This section determines the number of layers that brings the electron affinity of HfSeS (P3m1) to 5.00 eV within 0.01 eV. The calculations use PBE in GPAW 26.7.0. All structures enter these calculations after a prior relaxation with PBE+D3(BJ). We can run the calculation only at 1, 2, 3 and 5 layers.

We start the search at 2 layers, which gives 5.06 eV. Too high a value and only one run leave the direction open. A second calculation at 5 layers returns 5.10 eV. The last run lies further from the target than the one before, so we cross to 1 layer. It returns 5.00 eV. The value falls within the tolerance, which concludes the search.